## Finding the share of S replaced by Te that gives CaS (rock salt) the Debye temperature we want

We now use VASP and PBEsol to find out at what share of S replaced by Te the Debye temperature of CaS (rock salt) comes to 281.00 K, allowing a tolerance of 10.00 K. Only the following settings are available for the runs: 0, 25, 50, 75 and 100 %.

The first run, at 100 %, gives 250.11 K. As the first run was made at an end of the range and fell short, there is just one direction left to explore. Trying 50 % gives 318.99 K. Using a linear estimate based on the last two runs, the target should lie at about 78 %. We try 75 %, the nearest available setting, which gives 279.47 K. That falls within the tolerance, and the search is complete.